Target: a minimum direct gap of 1.1 eV, within 0.1 eV, among 11 crystals that contain lead. Method: HSE06@PBE in GPAW, one candidate per run. Before these calculations, the crystal structures had been relaxed with PBE. As a guide, the mean atomic mass of each candidate, already known, is listed in the following table.

| candidate | mean atomic mass (u) |
|---|---|
| BaSn3Pb2O9 (P4/mmm) | 70 |
| Cs2SnPbBr3Cl3 (Pm) | 94 |
| MoPbO4 (I4_1/a) | 61 |
| CsPb2Br5 (I4/mcm) | 118 |
| Pb2SeS (Pmm2) | 131 |
| Pb2TeS (R-3m) | 144 |
| ZrPbTe3 (P4mm) | 136 |
| Ca2Hf3PbO9 (P4/mmm) | 64 |
| NbPbAsO6 (P312) | 52 |
| Ba2Sn3PbO9 (P4/mmm) | 65 |
| Nb2PbO6 (R3) | 54 |

The choice of candidates is guided by a trend seen in earlier results for crystals that contain lead: where the mean atomic mass is higher, the minimum direct gap is mostly smaller.

1. The first candidate is Cs2SnPbBr3Cl3, with a minimum direct gap of 1.9 eV.
2. The value is too high. We move to a higher mean atomic mass and take CsPb2Br5 (118 u), which gives 4.2 eV.
3. CsPb2Br5 takes the value further from the target, not closer, which shows that the mean atomic mass is only part of the picture. The search carries on. Because the last result exceeds the target, ZrPbTe3 is taken next for its higher mean atomic mass of 136 u. Its result is 1.3 eV.
4. Since the value is too high, the next crystal should have a higher mean atomic mass. The choice is Pb2TeS, at 144 u, and it yields 1.0 eV.

With this the search is complete. This crystal meets the target of 1.1 eV within the tolerance.